Which of these 10 crystals of space group R3m comes to an effective electron mass of 0.50 mₑ within 0.02 mₑ? Candidates are taken one at a time, with PBEsol calculations in ABINIT 10.8.3. The minimum direct gap of each candidate is known from earlier calculations:

```json
[
  {"candidate": "NaAgCl2", "minimum direct gap (eV)": 1.950},
  {"candidate": "Si3Sn2C5", "minimum direct gap (eV)": 2.202},
  {"candidate": "AlGa4As4P", "minimum direct gap (eV)": 0.784},
  {"candidate": "ZrSiC2", "minimum direct gap (eV)": 0.968},
  {"candidate": "AlB4N5", "minimum direct gap (eV)": 3.762},
  {"candidate": "Si4Ge", "minimum direct gap (eV)": 1.209},
  {"candidate": "AlGa2In2P5", "minimum direct gap (eV)": 0.740},
  {"candidate": "GaBP2", "minimum direct gap (eV)": 1.210},
  {"candidate": "GaIn3P4", "minimum direct gap (eV)": 0.481},
  {"candidate": "ZnS", "minimum direct gap (eV)": 2.094}
]
```

The choice is steered by earlier results for crystals of space group R3m, in which minimum direct gap and effective electron mass mostly rise together, a larger minimum direct gap going with a larger effective electron mass.

The first candidate is Si4Ge, and its effective electron mass comes out as 0.27 mₑ. The value falls short, so we pick Si3Sn2C5, with a larger minimum direct gap of 2.202 eV. Result: 0.31 mₑ. Too low. Moving to a larger minimum direct gap, we try AlB4N5 (3.762 eV), which gives 0.50 mₑ. This crystal meets the target of 0.50 mₑ, so no further candidates need checking.